Here we search 9 films that contain hydrogen for an ionisation energy of 6.71 eV, allowing 0.10 eV either way. Every calculation is a PBE run in GPAW, made for one candidate before moving on. It should be borne in mind that the atomic positions and cell shapes come from a prior relaxation with PBEsol.

We begin with the band gap of each candidate, known from previous calculations and set out below.

```
candidate	crystal structure	film	band gap (eV)
Mg2OsH6(111)	Fm-3m	15.3 Å	3.323
SrAlGeH(11-20)	P3m1	4.2 Å	0.466
BaH2(010)	Pnma	6.2 Å	2.579
CaPbH4(100)	Pmn2_1	5.4 Å	0.885
GaHO2(010)	Pnma	7.4 Å	2.603
AlHO2(001)	Pa-3	4.8 Å	4.335
Ge4H(111)	–	13 Å, H-capped, H at the surface	0.383
Sr2MgH6(10-10)	P-3m1	4.7 Å	1.187
K2MgH2F2(001)	I4/mmm	6.6 Å	3.392
```

In earlier results for films that contain hydrogen, those with a larger band gap have mostly had a higher ionisation energy, so we choose candidates with this in mind.

1. We begin with Ge4H(111), and its ionisation energy is found to be 4.41 eV.
2. To bring the value up, we move to GaHO2(010), whose band gap of 2.603 eV is larger. Its result is 6.64 eV.

With this result we have found the crystal sought, and the search ends.